The task is to find, among 15 crystals that contain carbon, a crystal whose density lies within 0.4 g/cm³ of 14.6 g/cm³. Candidates are calculated one after the other with PBEsol in VASP 6.6.1.

The table below gives the known mean atomic mass of each candidate.

```
candidate          mean atomic mass (u)
MoSiC2 (R3m)                      37.01
Ti6CN5 (C2/m)                     30.77
Nb2WCN2 (Pm)                      68.28
NbMoCN (P4/mmm)                   53.72
Hf4Ta2CN5 (P-3m1)                 96.49
Mo2C (Fd-3m)                      67.97
Ta2VC3 (P-6)                      74.81
FeNiC2O6 (R-3)                    23.46
CrMo2CN2 (Imm2)                   47.32
NaTi2PC (P4mm)                    32.34
Si7GeSnC7 (P3m1)                  29.50
Zr3CN2 (I4/mmm)                   52.28
Ta3C2N (R32)                      96.81
VMnC2 (Amm2)                      32.48
Zr4Al2CO (P-31m)                  55.86
```

Earlier results for crystals that contain carbon show that those with a higher mean atomic mass mostly have a higher density. This guides the choice of the next candidate.

Zr4Al2CO is calculated first. Its density is 5.7 g/cm³. With the value too low, a candidate with a higher mean atomic mass follows. Ta3C2N, whose mean atomic mass is 96.81 u, gives 14.5 g/cm³. The crystal therefore meets the condition, and no further candidates need to be checked.